HfO2 (P4_2/nmc): finding the strain along [001] under uniaxial stress that gives the wanted band gap

Our target is a band gap of 6.168 eV for HfO2 (P4_2/nmc), within 0.004 eV. We vary the strain along [001] under uniaxial stress and calculate each setting with G0W0@PBE in VASP 6.6.1. We relax the crystal structures with PBEsol before these calculations. We restrict the search to -1, 0, +1 and +2 %, since the setup allows runs at these settings only.

We begin with a run at 0 %, which gives 6.155 eV. This is too low, and one run does not show which way to go, so we make a second run at -1 %. It gives 6.084 eV.

The direction is wrong, so the next run is at +2 %, on the opposite side. It yields 6.178 eV. Since the target falls between the values at 0 % and +2 %, the next run is at +1 %. It yields 6.168 eV. That meets the tolerance, and the search for 6.168 eV ends here.